Selecting from films that contain aluminium by electron affinity

This record asks which of 14 films that contain aluminium has an electron affinity of 4.19 eV, to within 0.10 eV. The electron affinity is calculated for one candidate at a time with PBEsol in Quantum ESPRESSO.

Earlier calculations give the following values of band gap for the candidates:

| candidate | crystal structure | film | band gap (eV) |
|---|---|---|---|
| AlGa4As4P(100) | I-4m2 | 4.0 Å | 1.50 |
| Al4GaSb4P(11-20) | R3m | 4.3 Å | 1.45 |
| AlGa2P3(100) | I-4m2 | 7.7 Å | 1.17 |
| AlGa4N5(100) | I-4 | 14.1 Å | 0.18 |
| AlH3(010) | Pnnm | 3.7 Å | 3.07 |
| AlGaB2N4(010) | Cm | 5.7 Å | 2.49 |
| Sc2Al3Ga5N10(11-20) | – | 8 Å, Sc at the surface | 2.10 |
| Al2B2SbAs3(010) | Cm | 3.7 Å | 1.26 |
| ScAlO3(11-20) | R3m | 11.2 Å | 3.89 |
| Al3In2As5(100) | I-4m2 | 4.1 Å | 1.56 |
| AlGa3InP5(11-20) | R3m | 7.8 Å | 1.20 |
| Al5As4P(11-20) | R3m | 6.0 Å | 0.24 |
| Li4TaAlO6(010) | Amm2 | 10.3 Å | 3.26 |
| Ba9Al2GaN9(0001) | – | 8 Å, Al at the surface | 0.64 |

For films that contain aluminium, earlier results link a larger band gap to a smaller electron affinity in most cases, so candidates were chosen with this in mind. The first candidate is Sc2Al3Ga5N10(11-20), with an electron affinity of 2.37 eV. As the result falls short of the target, the next candidate has a smaller band gap. AlGa4N5(100) (0.18 eV) yields 5.62 eV. Draw a straight line through the last two results. It reaches the target near a band gap of 1.02 eV. The closest remaining candidate is AlGa2P3(100) (1.17 eV), and it gives 4.33 eV. On a linear estimate the target corresponds to a band gap of about 1.28 eV. Among those left, Al2B2SbAs3(010) lies closest with 1.26 eV. Its result is 4.01 eV. The value is below the target, so AlGa3InP5(11-20) is chosen for its smaller band gap of 1.20 eV. Its result is 4.22 eV. This crystal is therefore the one sought, and the search ends here.